This search concerns AlGaO3 (R3m) and its mean nearest-neighbour distance. The target is 1.8683 Å, with a tolerance of 0.0010 Å. The setting to vary is the biaxial strain in the (0001) plane, and the runs use rev-vdW-DF2 in VASP. The available settings are limited to 0, +0.5, +1 and +1.5 %.

The search starts at 0 %. The result is 1.8606 Å. The last value was too low. It is known that stretching a crystal usually moves its atoms apart. We therefore try +0.5 %. With this setting the result is 1.8655 Å. A straight line through the last two runs reaches the target at about +0.79 %. The nearest available setting is +1 %. It gives 1.8715 Å. Settings +0.5 % and +1 % sit next to each other in the range. Their results bracket the target of 1.8683 Å. Yet both are outside the tolerance. We report +0.5 % as the closest, with 1.8655 Å. A linear estimate between them gives about +0.73 %.